Which of 12 crystals that contain barium reaches a band gap of 5.14 eV within 0.06 eV? We answer this by calculating each candidate in turn with B3LYP in Quantum ESPRESSO 7.5. Before these calculations, we relax the crystal structures with PBEsol. The table lists the mean atomic mass of each candidate, which is already known.

```
candidate,structure,mean atomic mass (u)
Ba2ZrTiO6,P4mm,51
BaSrTi2O6,Pmm2,42
BaSrZr2O6,Pmm2,50
BaSrTi2O6,Fm-3m,42
BaZrO3,cubic perovskite,55
BaSrZrTiO6,Pmm2,46
BaO,rock salt,77
BaCaTi2O6,Fm-3m,37
BaTiO3,Amm2,47
BaTiO3,R3m,47
BaZrO3,I4/mcm,55
BaTiO3,cubic perovskite,47
```

Earlier work on crystals that contain barium shows the band gap mostly rising together with the mean atomic mass, so candidates with a higher mean atomic mass are expected to have a larger band gap.

BaTiO3 (R3m) comes first and gives 4.21 eV. The result falls short of the target. We therefore pick BaZrO3 (cubic perovskite), whose mean atomic mass is higher at 55 u, and obtain 5.11 eV. It is the crystal the search is after, so no further candidate is checked.